Which of 9 crystals of space group Cmmm that contain oxygen has a maximum zone-centre phonon frequency without LO shift of 879.60 cm⁻¹, within 5.00 cm⁻¹, is examined here with MACE-MPA-0+D3(BJ) in MACE 0.3.16, the maximum zone-centre phonon frequency without LO shift being calculated for one candidate at a time. For each candidate, the volume per atom obtained in earlier calculations is given in the table below.

| candidate | volume per atom (Å³) |
|---|---|
| SnSiO4 | 10.05 |
| Sr3ZrTi2O9 | 12.86 |
| Zr3GeO8 | 12.21 |
| SiTeO4 | 10.99 |
| Ti3GeO8 | 10.23 |
| Hf3GeO8 | 11.79 |
| Si3GeO8 | 8.34 |
| LiTa2AgO6 | 11.96 |
| ZrTeO4 | 13.70 |

Earlier results indicate that, within crystals of space group Cmmm that contain oxygen, the maximum zone-centre phonon frequency without LO shift mostly falls as the volume per atom rises: those with a larger volume per atom have a lower maximum zone-centre phonon frequency without LO shift. The search was directed on this basis.

The first candidate is Sr3ZrTi2O9, for which a maximum zone-centre phonon frequency without LO shift of 835.88 cm⁻¹ is obtained.

The result lies below the target. Accordingly, LiTa2AgO6, whose volume per atom of 11.96 Å³ is smaller, is calculated next and gives 882.46 cm⁻¹.

The target of 879.60 cm⁻¹ is reached within the tolerance, and the search was completed after two runs with this crystal.